For NbWMo (Fmm2), we search for the thickness of a film with (010) faces that gives a density of states near the Fermi level of 1.05 states/eV per atom, with a tolerance of 0.01 states/eV per atom. The calculations use PBEsol in VASP 6.6.1. Calculations are limited to this set: 4.5, 6.8, 9 and 11.3 Å.

The first run, at 11.3 Å, gives 0.75 states/eV per atom. The first run used the setting at one end of the range, and its result was too low. That leaves only the settings on one side, so the next run uses 6.8 Å, which gives 1.04 states/eV per atom. The result lies within the tolerance, which completes the search.